Search among 12 crystals of space group C2/m for a band gap of 1.2 eV (tolerance 0.2 eV). Each candidate run separately, r2SCAN in the unnamed plane-wave code. From earlier calculations, formation energy is already available for each candidate:

```
candidate     formation energy (eV/atom)
YScN2                             −2.021
TiO2                              −3.330
Sn5PbS6                           −0.457
Zn2Cd2SiGeS8                      −0.584
MgAs2O6                           −1.598
LuCN                              −0.740
Zr3Ti4N7                          −1.889
LiNbO3                            −2.738
Cd4PbTe5                          −0.430
RbK5F6                            −2.914
Sn5PbTe6                          −0.301
InAgO                             −0.404
```

For crystals of space group C2/m, earlier results give a trend: where the formation energy is higher, the band gap is mostly smaller. The choice of candidates follows this.

The first candidate, LiNbO3, gives 4.1 eV. Above target, so higher formation energy next: MgAs2O6, formation energy −1.598 eV/atom, gives 3.3 eV. Above target. The next candidate, Zn2Cd2SiGeS8, has a higher formation energy of −0.584 eV/atom and returns 0.4 eV. Linear estimate: formation energy about −0.864 eV/atom. Closest remaining candidate LuCN (−0.740 eV/atom): 1.1 eV. That meets the target of 1.2 eV, so this crystal is the one looked for. Stopped after four runs.